This section determines which pressure brings the volume per atom of Ga2Ge2Te5 (P-3m1) to 27.192 Å³ within 0.100 Å³, using rVV10 in the unnamed plane-wave code. Calculations are available only at 0, 1, 2 and 3 GPa.

The search starts at 0 GPa, where the result is 28.560 Å³. So far the value is too high. It is known that pressure lowers the volume per atom. The next run accordingly used 2 GPa and obtained 27.181 Å³. This lies within the tolerance, and the search ends after two runs. The runs, interpolated, suggest that exactly 27.192 Å³ corresponds to about 1.98 GPa.